The aim was to find the share of Sn replaced by Si at which the net spin moment per atom of YMn6Ge2Sn4 (P6/mmm) reached 0.880 μB, within 0.006 μB. This was answered with PBE calculations in GPAW. Only the settings 0, 25, 50, 75 and 100 % were available for the runs.

A first run at 50 % gave 0.898 μB. The value was too high. With only one run, the direction was unknown, so a second run followed at 75 %, giving 0.870 μB. Results for 50 % and 75 %, neighbouring settings, fell on either side of 0.880 μB, both outside the tolerance, so no setting was found. The result for 75 %, 0.870 μB, was the closest. On a straight line between the two results the target would be reached at about 66 %.